The aim is to find the pressure at which HfPbSO2 (P4/mmm) has a lattice parameter a of 4.0513 Å, within 0.0030 Å. The runs use PBEsol in VASP. Calculations are available only at 0, 2.5, 5, 7.5 and 10 GPa.

A first calculation at 0 GPa yields 4.0869 Å. The last result was too high. In general, pressure usually shortens the lattice parameters. This led to 2.5 GPa as the next setting, with a result of 4.0683 Å.

The last two runs define a straight line. It meets the target at about 4.8 GPa. The next run is at 5 GPa, the nearest setting. The result is 4.0509 Å. The result lies within the tolerance. No further runs were needed.